This search goes through 12 films with (10-10) faces for an electron affinity of 2.11 eV, within 0.10 eV. r2SCAN calculations in the unnamed code treat one candidate at a time. Known values of the band gap, from earlier calculations:

```json
[
  {"candidate": "BaNaP(10-10)", "crystal structure": "P-62m", "film": "13.6 Å", "band gap (eV)": 0.88},
  {"candidate": "CdO(10-10)", "crystal structure": "wurtzite", "film": "9.4 Å", "band gap (eV)": 0.62},
  {"candidate": "LiAgCl2(10-10)", "crystal structure": "R-3m", "film": "6.4 Å", "band gap (eV)": 1.79},
  {"candidate": "AlInCu2O4(10-10)", "crystal structure": "P-3m1", "film": "13.3 Å", "band gap (eV)": 0.63},
  {"candidate": "GeC(10-10)", "crystal structure": "wurtzite", "film": "8.4 Å, H-capped", "band gap (eV)": 3.07},
  {"candidate": "ZnO(10-10)", "crystal structure": "wurtzite", "film": "14.2 Å", "band gap (eV)": 1.22},
  {"candidate": "K2TiF6(10-10)", "crystal structure": "P-3m1", "film": "19.8 Å", "band gap (eV)": 5.43},
  {"candidate": "In6SbAs2P3(10-10)", "crystal structure": "P31m", "film": "6.5 Å", "band gap (eV)": 1.18},
  {"candidate": "K2Ge2Pb2O7(10-10)", "crystal structure": "P-3", "film": "10.0 Å", "band gap (eV)": 2.81},
  {"candidate": "Al3GaIn2N6(10-10)", "crystal structure": "–", "film": "9 Å, In at the surface", "band gap (eV)": 1.46},
  {"candidate": "CdTe(10-10)", "crystal structure": "P3_121", "film": "17.0 Å", "band gap (eV)": 0.98},
  {"candidate": "Al2S3(10-10)", "crystal structure": "R-3c", "film": "7.0 Å", "band gap (eV)": 3.04}
]
```

In earlier results for films with (10-10) faces, band gap and electron affinity mostly move in opposite directions. A candidate with a larger band gap is therefore expected to have a smaller electron affinity.

1. The first candidate is LiAgCl2(10-10), with an electron affinity of 4.42 eV.
2. The result exceeds the target, so a crystal with a larger band gap follows. GeC(10-10), with 3.07 eV, gives 1.47 eV.
3. By a straight line through the two latest results, the target lies near a band gap of 2.79 eV. K2Ge2Pb2O7(10-10), at 2.81 eV, is nearest and gives 2.14 eV.

A match. Search finished after three runs.